Our aim was to tune the share of Sb replaced by As until the formation energy of Al2Ga2InSb5 (Cm) came within 0.010 eV/atom of -0.174 eV/atom. All runs were done in VASP 6.6.1 with PBE. The calculations could be done at 0, 20, 60, 80 and 100 % only.

The run at 100 % comes out at -0.372 eV/atom. The value from the first run, at the extreme setting, was too low. With only one direction left to go, we moved on to 80 %. This run gave -0.314 eV/atom.

Following a straight line through the two latest points, the target should be at roughly 32 %. At 20 %, the closest setting available, we get -0.175 eV/atom. This meets the target of -0.174 eV/atom within the tolerance, which ends the search.